The question is at which biaxial strain in the (0001) plane the Fermi velocity of MoP (WC type) reaches 6.45 ×10⁵ m/s, within 0.02 ×10⁵ m/s. We answer it with PBE+D2 calculations in Quantum ESPRESSO 7.5. The set of possible runs is limited to -1.5, -1, -0.5 and 0 %.

We start at -1.5 % and get 6.49 ×10⁵ m/s. So the opening run was at the edge of the range, and it gave too high a value. There is no room to go further out, which means every remaining candidate is on one side. We take -0.5 % next and get 6.24 ×10⁵ m/s. Somewhere between -1.5 % and -0.5 % the target must be reached, so we try -1 % next and get 6.38 ×10⁵ m/s. The search stops with no setting found. The two neighbours -1.5 % and -1 % bracket the target, 6.45 ×10⁵ m/s, but both results are outside the tolerance. We report -1.5 % as the closest, at 6.49 ×10⁵ m/s, and note that a straight line between the two results reaches the target at about -1.32 %.

The table below gathers the runs we just walked through, listed in the order they were done.

```json
[
  {"strain (%)": -1.5, "mean Fermi velocity (×10⁵ m/s)": 6.49},
  {"strain (%)": -0.5, "mean Fermi velocity (×10⁵ m/s)": 6.24},
  {"strain (%)": -1, "mean Fermi velocity (×10⁵ m/s)": 6.38}
]
```